### Search over biaxial strain in the (001) plane for a target band gap in SnO2 (rutile)

Task: find the biaxial strain in the (001) plane at which the band gap of SnO2 (rutile) reaches 0.77 eV, within 0.02 eV. Calculations use AM05 in ABINIT. The search is confined to -1.5, 0, +1.5 and +3 %, since runs are possible at these settings only.

Starting at 0 %, the result is 1.00 eV. Above target. A run at +1.5 % is added to determine the direction and returns 0.88 eV. Fitting a straight line to the last two results puts the target near +2.9 %. A run at +3 %, the nearest available setting, yields 0.78 eV. This agrees with the target within tolerance, which ends the search.